The question here is which of 11 crystals of space group P1 that contain sulfur has a band gap of 2.16 eV, within 0.09 eV. The band gap is calculated one candidate at a time with HSE06@PBE in GPAW. For the relaxation of the crystal structures, PBEsol was used, a different method from the one behind these values. Each candidate's mean atomic mass is known in advance and appears in the table below.

\begin{tabular}{lr}
\hline
candidate & mean atomic mass (u) \\
\hline
La3Y3TaNbS14 & 63.92 \\
Zn2CdHgS4 & 71.50 \\
Cs4H4Se3SO16 & 37.88 \\
Ge6Te5S & 92.15 \\
Ba2Se3S & 90.61 \\
In2Se2S & 83.93 \\
In4Se5S & 88.62 \\
Si2SnS5O & 39.02 \\
GePbSeS3 & 75.83 \\
MgZnSi2S6 & 33.82 \\
Si2SnS2O4 & 33.67 \\
\hline
\end{tabular}

For crystals of space group P1 that contain sulfur, previous calculations suggest that a higher mean atomic mass usually goes together with a smaller value of the band gap. The search made use of this trend.

Starting with MgZnSi2S6, the band gap comes out as 3.65 eV. Since the result is above the target, a crystal with a higher mean atomic mass is chosen next. This is La3Y3TaNbS14, whose mean atomic mass is 63.92 u, and it gives 2.11 eV. The result is within the tolerance, which means this crystal is the answer, found after two runs.